The goal is a maximum zone-centre phonon frequency without LO shift of 196.09 cm⁻¹, within 10.00 cm⁻¹, found among 12 crystals that contain platinum. The maximum zone-centre phonon frequency without LO shift of each candidate is calculated in turn with PBE in VASP. For guidance, here is the known mean atomic mass of each candidate.

| candidate | structure | mean atomic mass (u) |
|---|---|---|
| PtBi2 | I4/mmm | 204.3 |
| Pt4Ru | I4/mmm | 176.3 |
| K2PtBr4 | P4/mmm | 84.7 |
| PdPtSi2 | P2_1/m | 89.4 |
| LiSc2Pt | Heusler | 73.0 |
| PtP2 | C2/c | 85.7 |
| NiPt3 | Cu3Au type | 161.0 |
| Cs2PtC2 | P-3m1 | 97.0 |
| Y2Pt2SbAs | R3m | 127.4 |
| Fe3Pt | Cu3Au type | 90.7 |
| PtS2 | Fd-3m | 86.4 |
| TiHgPt2 | Heusler | 159.7 |

In earlier results for crystals that contain platinum, the maximum zone-centre phonon frequency without LO shift was mostly lower where the mean atomic mass was higher. This helps decide which candidate to try.

First up is K2PtBr4, with a maximum zone-centre phonon frequency without LO shift of 220.39 cm⁻¹.

The result is too high. We move to PtP2, whose mean atomic mass is higher at 85.7 u, and get 467.57 cm⁻¹.

This time the mean atomic mass misled, and the result for PtP2 moved away from the target. The search goes on. Since the result is too high, we turn to Y2Pt2SbAs, which has a higher mean atomic mass (127.4 u). It gives 197.12 cm⁻¹.

Found it after three runs. The search ends.